Choosing among crystals of two elements by their minimum direct gaps

Problem: find a crystal among 8 crystals of two elements with a minimum direct gap of 0.601 eV, within 0.040 eV. Method: calculate the minimum direct gap with PBEsol in FLEUR MaX-R8.1, candidate by candidate. The geometry of each crystal was taken from a previous relaxation with r2SCAN+D3(BJ).

The following table gives the known mean atomic mass for each candidate.

\begin{tabular}{lrr}
\hline
candidate & structure & mean atomic mass (u) \\
\hline
ZrS2 & R-3m & 51.8 \\
InS & P6\_3/mmc & 73.4 \\
GaS & P-6m2 & 50.9 \\
GaSe & P6\_3/mmc & 74.3 \\
GaS & P6\_3/mmc & 50.9 \\
Bi2Se3 & R-3m & 131.0 \\
SnF4 & I4/mmm & 38.9 \\
GaTe & P6\_3/mmc & 98.7 \\
\hline
\end{tabular}

Earlier results for crystals of two elements show that those with a higher mean atomic mass mostly have a smaller minimum direct gap. This guides the choice.

The search starts with Bi2Se3, which gives 0.272 eV. To bring the value up, we pick a crystal whose mean atomic mass is lower: GaTe, at 98.7 u. The result is 0.620 eV. Its value matches the target of 0.601 eV within the tolerance, and the search stops after two runs.